# Search over biaxial strain in the (010) plane for a chosen mean nearest-neighbour distance of SrBiIO2 (Cmcm)

The question was at which biaxial strain in the (010) plane the mean nearest-neighbour distance of SrBiIO2 (Cmcm) would be 2.5210 Å, with a tolerance of 0.0009 Å. It was answered by runs with PBEsol in VASP 6.6.1. The available settings were limited to -1, -0.5, 0, +0.5 and +1 %, and no runs were made at other values.

The search began at 0 %, where the calculation gave 2.5301 Å. The value so far was too high. Since stretching a crystal usually moves its atoms apart, the next run used −1 %, which gave 2.5212 Å. This met the tolerance, and the search stopped after two runs.